The question was which of 10 crystals that contain sodium would give a minimum direct gap of 1.7 eV, with a tolerance of 0.1 eV. Candidates were calculated one after the other with r2SCAN in the unnamed plane-wave code. Before these calculations, the structures were relaxed with PBE.

Before the search, the mean atomic mass of every candidate was already known. The values are listed here.

\begin{tabular}{lrr}
\hline
candidate & structure & mean atomic mass (u) \\
\hline
K2NaAlAs2 & Ibam & 46.34 \\
Na2AgBi3S6 & C2/m & 81.10 \\
Ba2NaLaTi4O12 & P4/mmm & 41.00 \\
Na3LiFe4O8 & P1 & 26.71 \\
NaCa2LaTi4O12 & P-42m & 31.28 \\
NaCaAsO4 & Pnma & 28.86 \\
Na6BiSb & P-6m2 & 58.59 \\
NaLaTi4Pb2O12 & P-42m & 47.99 \\
Na3ScCl6 & P2\_1/c & 32.66 \\
NaLaSeO & R3m & 64.22 \\
\hline
\end{tabular}

We used a trend seen in earlier results for crystals that contain sodium: a higher mean atomic mass mostly went with a smaller minimum direct gap. The search began with Na6BiSb. Its minimum direct gap was calculated as 0.5 eV. Since the value was too low, the next candidate had a lower mean atomic mass. This was Ba2NaLaTi4O12, with a mean atomic mass of 41.00 u, and it gave 2.2 eV. Drawing a straight line through the last two results gave a mean atomic mass of about 46.17 u for the target. We chose K2NaAlAs2, whose mean atomic mass of 46.34 u was nearest among those left, and obtained 1.8 eV. That result matched 1.7 eV within the tolerance, so the search stopped after three runs.